Among 11 crystals that contain sulfur, we look for one whose minimum direct gap equals 2.2 eV within 0.1 eV. VASP calculates the minimum direct gap at the HSEsol level for one candidate at a time. We relax all structures with r2SCAN before these calculations.

The mean atomic mass is known beforehand for each candidate:

```json
[
  {"candidate": "CoAsS (P2_13)", "mean atomic mass (u)": 55.3},
  {"candidate": "Sc2GaInS6 (R3)", "mean atomic mass (u)": 46.7},
  {"candidate": "Lu2S3 (Pnma)", "mean atomic mass (u)": 89.2},
  {"candidate": "Al2Se2S (Cm)", "mean atomic mass (u)": 48.8},
  {"candidate": "Sc2AlGaS6 (Cm)", "mean atomic mass (u)": 37.9},
  {"candidate": "TiSn3S8 (R-3m)", "mean atomic mass (u)": 55.0},
  {"candidate": "Ag2S (Cmcm)", "mean atomic mass (u)": 82.6},
  {"candidate": "Cd4Hg2SeS5 (P3m1)", "mean atomic mass (u)": 90.8},
  {"candidate": "ZnHgTeS (R3m)", "mean atomic mass (u)": 106.4},
  {"candidate": "Sn4PbTe3S2 (I4mm)", "mean atomic mass (u)": 112.9},
  {"candidate": "PtS (P4_2/mmc)", "mean atomic mass (u)": 113.6}
]
```

Earlier results show a trend within crystals that contain sulfur. A higher mean atomic mass mostly comes with a smaller minimum direct gap, which points to the next candidate.

The search begins with CoAsS. Its minimum direct gap comes out at 2.0 eV. Too low. The next choice is Sc2GaInS6, with a lower mean atomic mass of 46.7 u, and it returns 2.5 eV. Above target. Next comes TiSn3S8, with a higher mean atomic mass (55.0 u), and the result is 1.4 eV. The straight line through the two latest results hits the target near a mean atomic mass of 49.0 u. Al2Se2S, at 48.8 u, is the nearest remaining choice and returns 2.2 eV. The result lies within the tolerance, so this is the crystal we look for, found after four runs.